Finding the biaxial strain in the (0001) plane at which Nb2W3C2N3 (P-6m2) has the volume per atom we want

Take Nb2W3C2N3 (P-6m2). We change its biaxial strain in the (0001) plane until the volume per atom is 10.58 Å³, within 0.03 Å³. The calculations are PBE, done in Quantum ESPRESSO. The catch is that runs exist for -2, -1, 0, +1 and +2 % and for nothing in between.

First try: 0 %. That gives 10.73 Å³. Right now we are too high. From physics, stretching a crystal usually gives it more volume. So the next run should use -1 %. That run gives 10.57 Å³. This meets the target 10.58 Å³ within the tolerance. No more runs are needed. Interpolating between the runs, exactly 10.58 Å³ would come at about -0.94 %.